Suppose we want a crystal with a volume per atom of 13.735 Å³, give or take 0.200 Å³, among 10 crystals that contain zirconium. We calculate the volume per atom of the candidates one by one with PBEsol, using VASP. Here are the candidates with their mean atomic mass, which is known in advance.

| candidate | mean atomic mass (u) |
|---|---|
| ZrO2 (Pca2_1) | 41.1 |
| Sr2ZrPdO6 (Fm-3m) | 46.9 |
| Zr3Fe4Sb2 (P-62m) | 82.3 |
| ZrNb3O8 (I-42m) | 41.5 |
| ZrHf2Si3N8 (P1) | 46.0 |
| Zr4HfV2N7 (Cm) | 53.1 |
| Zr2N2O (Cm) | 45.3 |
| ZrNbSi2 (Pmc2_1) | 60.1 |
| KBaZrNbO6 (F-43m) | 45.7 |
| Zr3SnO8 (Amm2) | 43.4 |

Our choice was guided by earlier results for crystals that contain zirconium, which show that those with a higher mean atomic mass mostly also have a larger volume per atom.

We start with ZrNbSi2. Its volume per atom is 16.152 Å³.

That lies above the target, so we move to KBaZrNbO6, which has a lower mean atomic mass of 45.7 u. The calculation gives 13.692 Å³.

That matches the target of 13.735 Å³, and so this crystal is the one sought. The search took two runs in total.